A search among crystals of four elements for a given maximum atomic spin moment

We calculate the maximum atomic spin moment of 8 crystals of four elements one after the other with optPBE-vdW in VASP 6.6.1, until a value lies within 0.070 μB of 2.000 μB.

For each candidate, the mean nearest-neighbour distance is known from earlier calculations:

| candidate | structure | mean nearest-neighbour distance (Å) |
|---|---|---|
| La2MnNiO6 | R-3 | 2.0399 |
| CaCoNiGe2 | I-4m2 | 2.5220 |
| CrCoCuS4 | P222 | 2.1846 |
| La2MnZnO6 | R-3 | 2.0377 |
| La2MnCdO6 | R-3 | 2.0551 |
| CaCoNiSn2 | I-4m2 | 2.7010 |
| CaLa2MnO6 | R-3 | 2.0572 |
| Ba2LaRuO6 | R-3 | 2.1810 |

Earlier results show a trend for crystals of four elements. Those whose mean nearest-neighbour distance is larger mostly have a smaller maximum atomic spin moment, and this guides the selection.

Candidate 1, CaLa2MnO6, yields 2.715 μB. Too high. Next is CrCoCuS4, whose mean nearest-neighbour distance is larger at 2.1846 Å. Result: 1.491 μB. A linear estimate from the last two results points to a mean nearest-neighbour distance near 2.1316 Å. The closest remaining candidate is Ba2LaRuO6, at 2.1810 Å, with 1.977 μB. The calculation for Ba2LaRuO6 gives 1.977 μB, which meets the target. In total, three runs were needed.